Among 11 crystals that contain aluminium, the task is to find a crystal whose maximum zone-centre phonon frequency without LO shift is 724 cm⁻¹ to within 20 cm⁻¹. The maximum zone-centre phonon frequency without LO shift is calculated with SevenNet-l3i5+D3(BJ), in SevenNet 0.13.0, candidate by candidate. The bulk modulus of each candidate, from earlier calculations, is listed below.

```
candidate          bulk modulus (GPa)
Al4GeO8 (C2/m)                 172.77
AlGa2InO6 (P-3m1)              192.04
Al2Cd2Se5 (P-3m1)               39.70
Y2ScAlN4 (P-42m)               131.70
AlIn3O6 (R3)                   171.10
NaLiAl2O4 (C2/m)               145.80
Al2GaB3N6 (Cm)                 162.49
Sc4AlN5 (C2/m)                 212.71
AlInCu2O4 (C2/m)               156.93
Al4SbAs3 (P3m1)                 64.16
ScAl5N6 (R3)                   184.06
```

The choice is guided by earlier results for crystals that contain aluminium: where the bulk modulus is higher, the maximum zone-centre phonon frequency without LO shift is mostly higher too.

Candidate one is Y2ScAlN4: 600 cm⁻¹. The last result is too low, so a crystal with a higher bulk modulus comes next: AlInCu2O4, at 156.93 GPa. It gives 718 cm⁻¹. This crystal is the one sought, and the search ends.